## Which of the crystals that contain oxygen has the wanted band gap

Among 8 crystals that contain oxygen, we looked for one with a band gap of 0.901 eV, within 0.200 eV. The band gap was calculated with PBE+D3(BJ) in CP2K, candidate by candidate.

Earlier calculations gave the mean nearest-neighbour distance of each candidate. The table lists them.

\begin{tabular}{lr}
\hline
candidate & mean nearest-neighbour distance (Å) \\
\hline
SrSn2PbO6 (Pmm2) & 2.1692 \\
CdCu2SnO4 (C2/m) & 1.9399 \\
GeO2 (C222\_1) & 1.7550 \\
Bi2TeO2 (I4/mmm) & 2.5765 \\
CsLuS2O8 (C2/m) & 1.6957 \\
InCu3O2 (R-3m) & 1.9617 \\
Li2GeO3 (Cmc2\_1) & 1.8135 \\
MgH2O2 (P-3m1) & 1.2003 \\
\hline
\end{tabular}

Among crystals that contain oxygen, a larger mean nearest-neighbour distance had mostly gone with a smaller band gap in earlier results. We used this to choose.

1. CsLuS2O8 was calculated first. The band gap was 5.550 eV.
2. This was too high. We picked Bi2TeO2, with a larger mean nearest-neighbour distance of 2.5765 Å. The result was 0.000 eV.
3. That was too low. So a crystal with a smaller mean nearest-neighbour distance came next: SrSn2PbO6, with 2.1692 Å. It gave 0.905 eV.

That was within the tolerance, so this crystal was the one sought. No more crystals were tried.